I want to know at what pressure the lattice parameter a of NaNbSO2 (P4/mmm) comes to 3.88 Å, within 0.01 Å, and I determine this from PBEsol calculations run in VASP. The settings open to me are 0, 5, 10, 15 and 20 GPa. Nothing in between can be run.

The first run, at 0 GPa, gives 3.91 Å.
It is known that pressure usually shortens the lattice parameters. The value I have is too high, so I stepped to 5 GPa on the appropriate side and obtained 3.88 Å.
That is within tolerance, so I stopped there.